The aim is to find the biaxial strain in the (0001) plane at which Al2GeSnO6 (R3) has a minimum direct gap of 1.77 eV, to within 0.02 eV. The runs use WC in Quantum ESPRESSO. Relaxation of the structures was done separately, with PBEsol. Only a fixed set of settings can be run here: -1.2, 0, +1.2 and +2.4 %.

Run one is at +2.4 % and yields 1.62 eV.

We started at the end of the range, and the result came out too low. That leaves settings on one side only. Next is +1.2 %, which gives 1.76 eV. Good enough. The search is finished.